My aim was to find the strain along [11-20] under uniaxial stress for which the volume per atom of WSeS (P-3m1) comes to 18.045 Å³ with an accuracy of 0.020 Å³. I did this with GFN1-xTB in tblite. Runs were possible only at -1.5, -0.75, 0, +0.75 and +1.5 %, so I had to choose from these values.

I began with a run at 0 %, which gave 17.947 Å³. Because stretching a crystal usually gives it more volume, and my value was too low, I tried +0.75 % next and obtained 18.042 Å³. That is close enough to the target of 18.045 Å³, and the search ended after two runs.